Which of 8 crystals with the half-Heusler structure has a Debye temperature of 322 K, within 4 K? The Debye temperature is calculated with PET-MAD-S 1.6+D3(BJ) in UPET, one candidate at a time.

Earlier calculations give the volume per atom of each candidate, listed below.

| candidate | volume per atom (Å³) |
|---|---|
| HfNF | 11.213 |
| TaRuBi | 20.019 |
| LiHgP | 18.544 |
| HfPtSi | 18.372 |
| TaRuAs | 17.187 |
| TaRuP | 16.457 |
| HfPtGe | 18.877 |
| ZrPtGe | 19.339 |

Earlier results show a trend for crystals with the half-Heusler structure. Those whose volume per atom is larger mostly have a lower Debye temperature, and this guides the selection.

We start with ZrPtGe: 288 K. The result falls short of the target. Moving to a smaller volume per atom, we take TaRuAs (17.187 Å³), which gives 322 K. The search therefore ends: this is the crystal sought.